### Search over strain along [0001] under uniaxial stress for the wanted density of Hf2Ti2C3N (R-3m)

The question for Hf2Ti2C3N (R-3m) is at which strain along [0001] under uniaxial stress its density reaches 9.474 g/cm³, within 0.020 g/cm³. We are answering it with PBE calculations in VASP. Runs are only possible at -3, -1.5, 0, +1.5 and +3 %.

First up is the run at 0 %, which gives 9.302 g/cm³.

So far the result is too low. Since stretching a crystal usually lowers its density, we moved to −1.5 % next, and that gave 9.386 g/cm³.

From the last two points, a straight line hits the target at roughly −3.1 %. The closest setting on offer is −3 %, with a result of 9.469 g/cm³.

This is close enough to the target of 9.474 g/cm³, and we stop after three runs.